**Determination of the pressure at which Cd2Sn2TeS3 (Pmmm) attains a target lattice parameter c**

The aim is to find the pressure at which the lattice parameter c of Cd2Sn2TeS3 (Pmmm) equals 8.1399 Å to within 0.0080 Å. Calculations were performed with SevenNet-l3i5 in SevenNet. Within this data set, the setting takes the values 0, 1, 2, 3 and 4 GPa only.

The first run, at 0 GPa, gives 8.1883 Å. It is known that pressure usually shortens the lattice parameters. As the value so far is too high, the next run used 2 GPa and yielded 8.0993 Å. The last two results, connected by a straight line, meet the target at about 1.1 GPa. At 1 GPa, the closest available setting, the result is 8.1423 Å. With this result inside the tolerance, the search is complete. It required three runs.